**VCo2Sn (Heusler): share of Co replaced by Ni required for a target mean nearest-neighbour distance**

The mean nearest-neighbour distance of VCo2Sn (Heusler) is to be brought to 2.618 Å (tolerance 0.001 Å) by varying the share of Co replaced by Ni. Each run uses MACE-MPA-0 in MACE. Runs can be set up at 0, 62.5, 75 and 100 %. Intermediate settings are not possible.

The first calculation, at 0 %, yields 2.594 Å. The starting setting was the end of the available range, and its value was too low. The search can move in one direction only. Next: 62.5 %, giving 2.596 Å. Not yet far enough. Continuing in the same direction to 75 % gives 2.615 Å. The step was in the right direction but fell short. At 100 % the result is 2.619 Å. That meets the target 2.618 Å within tolerance. Search stopped after four runs. The interpolated setting for exactly 2.618 Å is about 93.7 %.